Goal: among 11 crystals that contain lead, find one with a maximum zone-centre phonon frequency without LO shift of 373 cm⁻¹ (tolerance 9 cm⁻¹). Each candidate is calculated separately in UPET at the PET-OMAD-S level. Earlier calculations give the mean nearest-neighbour distance of each candidate:

| candidate | mean nearest-neighbour distance (Å) |
|---|---|
| GeSn2Pb (Pm) | 2.7041 |
| Mg2PbTe2Se (Imm2) | 2.7513 |
| ZnPbSe2 (R-3m) | 2.7645 |
| Pb3Te2Se (I4/mmm) | 3.1025 |
| PtRhPb4 (I422) | 2.9193 |
| Ni3Pb2S2 (R-3m) | 2.3361 |
| Li7Pb2 (Cmmm) | 2.7682 |
| Na2PbPBr (Cmmm) | 2.8305 |
| Na2Li4HgPb (P4/mmm) | 2.9728 |
| CdPbSe2 (Cm) | 2.8716 |
| CdSnPbS3 (I4mm) | 2.6488 |

Choice of candidate uses a trend from earlier results: among crystals that contain lead, those with a larger mean nearest-neighbour distance mostly have a lower maximum zone-centre phonon frequency without LO shift. The first calculation, for Li7Pb2, gives 360 cm⁻¹. To bring the value up, Mg2PbTe2Se is chosen (mean nearest-neighbour distance 2.7513 Å, smaller). Result: 264 cm⁻¹. Contrary to the guide, Mg2PbTe2Se gives a result further from the target. The search goes on with the mean nearest-neighbour distance as a rough pointer only. To bring the value up, CdSnPbS3 is chosen (mean nearest-neighbour distance 2.6488 Å, smaller). Result: 260 cm⁻¹. For CdSnPbS3 the value went the wrong way. The mean nearest-neighbour distance alone does not decide the outcome. To bring the value up, Ni3Pb2S2 is chosen (mean nearest-neighbour distance 2.3361 Å, smaller). Result: 369 cm⁻¹. It meets the target of 373 cm⁻¹. This is the crystal sought.